### The in-plane stress of MgAlMo4 (C2/m) as a function of biaxial strain in the (001) plane: locating the target

We want the biaxial strain in the (001) plane at which the in-plane stress of MgAlMo4 (C2/m) comes to −3.35 GPa, give or take 0.60 GPa, and we are finding it with r2SCAN in VASP. For now, the set of settings we can run is limited to -2.4, -1.2, +1.2 and +2.4 %.

Starting from +1.2 %, we get 2.84 GPa. Our current value is too high, and more stretching needs more tensile stress. That tells us which side to search, so the next setting was −2.4 %, giving −6.14 GPa. A linear estimate from the last two runs points to about −1.3 %. The nearest available setting is −1.2 %, and it gives −2.95 GPa. We are now within the tolerance of the target, so no further runs are needed. In total the search took three runs.